Share of Se replaced by S as a means to set the lattice parameter c of MgCd4HgSe6 (Cm)

This search seeks the share of Se replaced by S at which the lattice parameter c of MgCd4HgSe6 (Cm) equals 10.278 Å within 0.020 Å, computed with SevenNet-0 in SevenNet 0.13.0. Calculations are available only at 0, 33.3, 50, 83.3 and 100 %.

The first run, at 0 %, gives 10.433 Å.

The first run, at an extreme setting, gave a value too high, so only settings on one side remain. 50 % is next and gives 10.222 Å.

The last two results, joined by a straight line, meet the target near 37 %. At 33.3 %, the closest available setting, the value is 10.285 Å.

The result lies within tolerance, so the search stops after three runs.